Which of 12 films that contain cobalt has a net spin moment per atom of 1.549 μB, within 0.080 μB? We answer this by calculating candidates one by one with PBE in VASP. The table below lists the density of states near the Fermi level of each candidate, taken from earlier calculations.

| candidate | crystal structure | film | DOS within 0.2 eV of the Fermi level (states/eV per atom) |
|---|---|---|---|
| Zn2CoAu(110) | P4/mmm | 6.6 Å | 0.94 |
| GaCo2Sn(110) | P4/mmm | 8.6 Å | 0.75 |
| Fe3Co(010) | Cmmm | 4.0 Å | 1.02 |
| Co2Rh(11-20) | CdI2 type | 5.2 Å | 1.17 |
| HfGa2Co3(110) | – | 12 Å, Hf at the surface | 0.64 |
| Co3NiCu(010) | Imm2 | 7.1 Å | 1.16 |
| CrCo2Si(110) | Heusler | 6.0 Å | 1.08 |
| Al2CoPt(110) | P4/mmm | 8.5 Å | 0.46 |
| Al3In2Co5Cu5(100) | – | 7 Å, In at the surface | 0.90 |
| MnCoPb(11-20) | P6_3/mmc | 6.7 Å | 1.12 |
| FeCoB(010) | Pbcm | 5.0 Å | 1.06 |
| Fe2Co5(100) | – | 8 Å, Fe at the surface | 1.21 |

For films that contain cobalt, a higher density of states near the Fermi level mostly goes with a larger net spin moment per atom, as earlier results show. We use this to choose among the candidates.

The search opens with GaCo2Sn(110), whose net spin moment per atom is 0.284 μB. That falls short, so a crystal with a higher density of states near the Fermi level is next. For CrCo2Si(110), with a density of states near the Fermi level of 1.08 states/eV per atom, we find 0.552 μB. The value lies below the target, so the next candidate should have a higher density of states near the Fermi level. We choose Fe2Co5(100) (1.21 states/eV per atom) and obtain 2.016 μB. From a linear estimate based on the last two candidates, a density of states near the Fermi level of about 1.17 states/eV per atom should meet the target. The nearest remaining crystal is Co2Rh(11-20), with 1.17 states/eV per atom, and its result is 1.548 μB. This crystal is the one we were looking for, found after four runs.